**A search over the biaxial strain in the (11-20) plane for a desired band gap in GaInAs2 (P3m1)**

The question considered here is which biaxial strain in the (11-20) plane brings the band gap of GaInAs2 (P3m1) to 0.439 eV, to within 0.010 eV. It is answered by calculations in VASP 6.6.1 with HSE06. Prior to these calculations, the crystal structures were relaxed with r2SCAN. Runs were possible at -0.75, 0, +0.75 and +1.5 % only, and the discussion below is confined to these settings.

The search begins at 0 %, where the result is 0.415 eV.

This value is below the target, and a single run does not reveal in which direction the setting should change. A second calculation is therefore made at -0.75 %, giving 0.442 eV. The deviation from the target is within the tolerance. The search is accordingly complete after two runs.